## Search over strain along the line at right angles to a shortest lattice vector under uniaxial stress for a target band gap in WMoSe4 (single layer)

At which strain along the line at right angles to a shortest lattice vector under uniaxial stress does the band gap of WMoSe4 (single layer) come to 1.605 eV, within 0.006 eV? We answer this with calculations using GFN1-xTB in tblite. The setup permits runs at -0.75, 0, +0.75 and +1.5 %. No intermediate or further settings enter the calculation.

At +1.5 %, the first calculation yields 1.560 eV. With the first setting at the edge of the range and its value too low, the search has only one direction to go. It proceeds to 0 %, which gives 1.642 eV. A straight line through the last two runs reaches the target at about +0.68 %. The nearest available setting is +0.75 %, and it gives 1.601 eV. This is close enough to the target of 1.605 eV, and the protocol ends after three runs.